The target is an effective electron mass of 0.35 mₑ, with a tolerance of 0.03 mₑ, among 15 crystals of space group Pm-3m. Each candidate is calculated separately with PBEsol in GPAW. Earlier calculations give the band gap for every candidate, listed below.

| candidate | band gap (eV) |
|---|---|
| Sr4SeS3 | 2.25 |
| Ca3AsCl3 | 1.68 |
| SrPb3F8 | 4.53 |
| Ca3ZnF8 | 5.02 |
| Cs3AgCl4 | 1.73 |
| Ca3CdO4 | 1.17 |
| Ca3SbCl3 | 1.69 |
| Sr3PbF8 | 5.09 |
| Ca3BiCl3 | 1.67 |
| K3AuO | 0.49 |
| Ca3PN | 0.74 |
| Ca4SeO3 | 2.64 |
| Ba3PbS4 | 1.63 |
| K3IO | 1.12 |
| Ba4TeSe3 | 1.65 |

For crystals of space group Pm-3m, earlier results link a larger band gap to a larger effective electron mass in most cases. This is used to pick the next candidate.

I started with Ca3BiCl3 and got an effective electron mass of 0.43 mₑ.

The result is above the target, so I moved to a crystal with a smaller band gap, namely K3IO at 1.12 eV. It gives 0.31 mₑ.

A straight line through the last two results puts the target at a band gap of about 1.30 eV. Of the remaining candidates, Ca3CdO4 comes closest with 1.17 eV, and it gives 0.24 mₑ.

The result for Ca3CdO4 moved away from the target, against the rule of thumb, so the band gap is not all that matters here. The search goes on. To bring the value up, the next candidate has a larger band gap: Ba4TeSe3 (1.65 eV). The result is 0.37 mₑ.

With this result inside the tolerance, the search is complete after four runs.